We are given 12 films with (11-20) faces and wish to find one whose electron affinity lies within 0.050 eV of 4.157 eV. The electron affinity is computed for a single candidate at a time, with LDA in GPAW. All geometries were taken from earlier relaxations with r2SCAN.

From earlier calculations, the band gap of each candidate is already known, as listed below.

| candidate | crystal structure | film | band gap (eV) |
|---|---|---|---|
| Zn2TeSe(11-20) | P3m1 | 8.4 Å | 1.85 |
| GaInP2(11-20) | R3m | 4.0 Å | 1.81 |
| TiSi3C4(11-20) | P3m1 | 7.8 Å | 0.76 |
| AlGa4As5(11-20) | R3m | 4.0 Å | 1.68 |
| ScGaN2(11-20) | P3m1 | 6.7 Å | 1.95 |
| Ga2AsN(11-20) | R3m | 7.2 Å | 0.53 |
| AlP(11-20) | wurtzite | 11.6 Å | 1.81 |
| PbTe(11-20) | NiAs type | 9.0 Å | 0.68 |
| Zn2BeS3(11-20) | P3m1 | 7.3 Å | 2.83 |
| CdSiTeC(11-20) | R3m | 5.8 Å | 0.69 |
| SbAs(11-20) | R3m | 10.1 Å | 0.17 |
| YTlS2(11-20) | R-3m | 7.9 Å | 1.77 |

In earlier results for films with (11-20) faces, those with a larger band gap have mostly had a smaller electron affinity, so we choose candidates with this in mind.

We begin with AlGa4As5(11-20), and its electron affinity is found to be 3.728 eV.

Too low, so a smaller band gap is wanted. We take TiSi3C4(11-20) (0.76 eV), which yields 4.159 eV.

That matches the target of 4.157 eV, so this crystal is the one sought.